Target: a mean nearest-neighbour distance of 1.981 Å for AlP (zinc blende), within 0.020 Å, set by share of Al replaced by B. Runs use PBE in VASP. The accessible settings are limited to 0, 25, 50, 75 and 100 %.

A first run at 0 % yields 2.384 Å. With the first run at an extreme setting giving too high a value, the search can continue on one side only. It continues with 25 %, which gives 2.178 Å. The last two runs, joined by a straight line, reach the target at about 49 %. The run at 50 %, the nearest setting, yields 2.126 Å.

The last step went the right way but not far enough, so the next run is at 75 %, further on. It gives 2.063 Å. Not far enough yet. Continuing to 100 % gives 1.969 Å. This meets the target within the tolerance, and no further runs are needed.

The runs are given below in the sequence in which they were performed.

```
share replaced (%),mean nearest-neighbour distance (Å)
0,2.384
25,2.178
50,2.126
75,2.063
100,1.969
```